A crystal of required Debye temperature, sought among crystals that contain caesium

The 13 crystals that contain caesium considered here are calculated one at a time with PET-OMAD-S in UPET, until one gives a Debye temperature of 128 K within 3 K.

For all candidates the mean atomic mass is available in advance:

| candidate | structure | mean atomic mass (u) |
|---|---|---|
| Cs2BrCl | P-3m1 | 95.29 |
| Cs2InAgBr3Cl3 | Cmcm | 83.46 |
| Cs2SeBr6 | Fm-3m | 91.58 |
| CsKMgTe2 | P-4m2 | 90.30 |
| CsKSn2P2 | P3m1 | 78.56 |
| Cs3NaI4 | Pm-3m | 116.17 |
| CsRb3H4 | Pm-3m | 49.17 |
| CsBr | rock salt | 106.41 |
| CsPbCl3 | cubic perovskite | 89.29 |
| CsKBr2 | P4/mmm | 82.95 |
| CsSnI2Cl | Pmmm | 108.17 |
| CsLiTe | P4/nmm | 89.15 |
| CsGeI3 | R3m | 117.25 |

Earlier results for crystals that contain caesium show that those with a higher mean atomic mass mostly have a lower Debye temperature. This guides the choice of candidate.

CsLiTe is taken first. Its Debye temperature is 138 K. The value lies above the target, so Cs2BrCl, whose mean atomic mass of 95.29 u is higher, is calculated next, giving 119 K. Drawing a straight line through the two latest results gives a mean atomic mass of roughly 92.38 u. Cs2SeBr6, with 91.58 u, is nearest among those remaining and returns 127 K. With the target of 128 K met within the tolerance, the search ends here, after three runs, with this crystal.